The question was at which biaxial strain in the (0001) plane WSeS (P-3m1) would have a mean nearest-neighbour distance of 2.4607 Å, to within 0.0020 Å. Calculations with GFN1-xTB in tblite were used to answer it. We were able to run the calculations at -2.4, -1.2, 0, +1.2 and +2.4 % and at no other settings.

The first run, at 0 %, gave 2.4531 Å. At this point the value was too low. From physics, stretching a crystal usually moves its atoms apart. Following this, +1.2 % was run next and gave 2.4613 Å. As this was close enough to 2.4607 Å, the search was finished. By interpolating between the runs, I estimated that exactly 2.4607 Å would be reached at about +1.11 %.